### Screening crystals that contain lanthanum for a chosen band gap

The aim was to find, among 14 crystals that contain lanthanum, one whose band gap is 5.02 eV to within 0.10 eV. I used HSE06 in VASP and calculated one candidate at a time. All calculations start from structures that I relaxed earlier with PBE. The table below gives the known mean atomic mass of every candidate.

| candidate | structure | mean atomic mass (u) |
|---|---|---|
| LaSbO3 | P2_1/m | 62 |
| NaLaO2 | I4_1/amd | 48 |
| LaYScSbO6 | R3 | 49 |
| LaGaO3 | R-3c | 51 |
| LaScBi2O6 | R3 | 70 |
| CaLa4CdSe8 | I-4 | 96 |
| LaLuSc2O6 | R32 | 50 |
| La2LuAlO6 | Pm | 58 |
| LaScO3 | P-3m1 | 46 |
| LaScAl2O6 | P-3m1 | 33 |
| LaAl2BiO6 | P-3m1 | 50 |
| LaCeBr6 | P-6 | 95 |
| CaLa2TiO6 | R-3 | 46 |
| La2PN | P4/mmm | 81 |

I relied on a trend seen in earlier results for crystals that contain lanthanum: where the mean atomic mass is higher, the band gap mostly falls.

1. The first candidate is LaAl2BiO6, and its band gap comes out as 3.36 eV.
2. That is too low, so I turned next to a crystal with a lower mean atomic mass: LaScAl2O6, whose mean atomic mass is 33 u. It gives 5.08 eV.

I therefore take this crystal as the answer to the search, after two runs in total.